At which biaxial strain in the (001) plane does the mean nearest-neighbour distance of Pt (fcc) come to 2.7567 Å, within 0.0020 Å? This is answered by MEAM calculations carried out in LAMMPS. Runs are restricted to -1.5, -1, -0.5 and 0 %, and no other settings can be used.

Starting at 0 %, the result is 2.7700 Å. It is known that stretching a crystal usually moves its atoms apart. With the current value too high, -0.5 % was therefore chosen next, and 2.7561 Å was obtained. The search ends at -0.5 %, where 2.7561 Å is obtained, meeting the target of 2.7567 Å after two runs.